# Identifying a crystal with a chosen Debye temperature among crystals that contain lanthanum

Which of 11 crystals that contain lanthanum has a Debye temperature of 310.5 K, within 6.0 K? We calculate the Debye temperature one candidate at a time with r2SCAN in the unnamed code. Previous calculations provide the following values of volume per atom for the candidates:

```
candidate    structure  volume per atom (Å³)
La3ScGe3         P-6m2                 28.95
LaAlGe          I4_1md                 23.57
LaP          rock salt                 27.98
LaGa2Ag3O6        C2/m                 13.96
LaAg3B2         P6/mmm                 16.05
LaS          rock salt                 25.52
LaAs         rock salt                 29.81
LaSb         rock salt                 35.32
LaN          rock salt                 18.66
La4Pt4Bi3Sb      P-43m                 27.54
LaBi         rock salt                 36.94
```

Guided by earlier results for crystals that contain lanthanum, in which the Debye temperature is mostly lower where the volume per atom is larger, the search proceeds accordingly.

The first candidate is LaSb, with a Debye temperature of 233.0 K.

The result falls short of the target. We turn to La4Pt4Bi3Sb, whose volume per atom is smaller at 27.54 Å³, and obtain 197.9 K.

Against expectation, the value for La4Pt4Bi3Sb moved away from the target, showing that volume per atom is not all that counts. Since the value lies below the target, we choose LaAg3B2, a crystal with a smaller volume per atom (16.05 Å³). It returns 323.4 K.

A linear estimate from the last two results places the target near a volume per atom of 17.23 Å³. The closest remaining candidate, LaN at 18.66 Å³, yields 405.6 K.

LaN departs from the rule of thumb, as its result lies further from the target. Factors beyond volume per atom play a role. Since the value lies above the target, we choose LaS, a crystal with a larger volume per atom (25.52 Å³). It returns 311.6 K.

After five runs, this crystal is identified as the one sought.